Which biaxial strain in the (001) plane gives SiSn3C4 (P-43m) a mean nearest-neighbour distance of 2.029 Å, within 0.001 Å? We find out by calculation with PBE in GPAW. Runs are available only at -0.75, 0, +0.75 and +1.5 %.

First run: at 0 %, the result is 2.035 Å.

At this point the value is too high. A known fact helps here: stretching a crystal usually moves its atoms apart. It points the search toward −0.75 %. The value for −0.75 % is 2.029 Å.

That result is close enough to the target of 2.029 Å. The search stops here.